We seek the share of Se replaced by Te at which Mo4Se3S5 (Pm) has a lattice parameter a of 5.5069 Å, to within 0.0070 Å. The lattice parameter a is calculated with LDA using CP2K. Consider only 0, 33.3, 66.7 and 100 %, since runs at any other setting are not possible here.

A first calculation at 66.7 % gives 5.5786 Å. Since the value is too high and one run does not fix the direction, a second point is taken at 33.3 %. It gives 5.5439 Å.

The value moved toward the target but did not reach it, so we continue to 0 %. The result is 5.5033 Å. The value is accepted. In total, three runs were made.